# Screening crystals that contain hafnium for a given mean nearest-neighbour distance

The question was which of these 10 crystals that contain hafnium reaches a mean nearest-neighbour distance of 2.209 Å, give or take 0.010 Å. I worked through them one by one with revPBE in SIESTA.

These are the candidates, each with its known mean atomic mass:

```
candidate  structure  mean atomic mass (u)
HfTiN2        P4/mmm                    64
Sr2ZrHfN4       C2/m                    63
HfTaPb2O6     P4/mmm                    87
Zr5HfN8         R-3m                    53
HfCo3C2       P6/mmm                    63
ZrHfPb2O6     P4/mmm                    78
HfTiW2O8        Cmm2                    60
Zr2HfO6           C2                    51
HfTiO4         I-4m2                    48
HfO2          rutile                    70
```

I chose with one rule in mind: for crystals that contain hafnium, earlier results show the mean atomic mass and the mean nearest-neighbour distance mostly rise together, so a higher mean atomic mass points to a larger mean nearest-neighbour distance. I started with ZrHfPb2O6, whose mean nearest-neighbour distance came out at 2.268 Å. The result exceeded the target, and a candidate with a lower mean atomic mass was chosen, HfTiN2 at 64 u. This gave 2.216 Å. HfTiN2 meets the target with 2.216 Å. It took two runs.